At which pressure does the longitudinal speed of sound of YB2 (P6/mmm) reach 8.85 km/s, to within 0.02 km/s? Calculations with PBEsol in VASP answer the question. The available runs cover 0, 4, 8 and 12 GPa and nothing in between.

The first run, at 8 GPa, gives 9.02 km/s.

The value is above the target. One point gives no direction, so we try 4 GPa next and get 8.86 km/s. This result falls inside the tolerance, and the search stops here.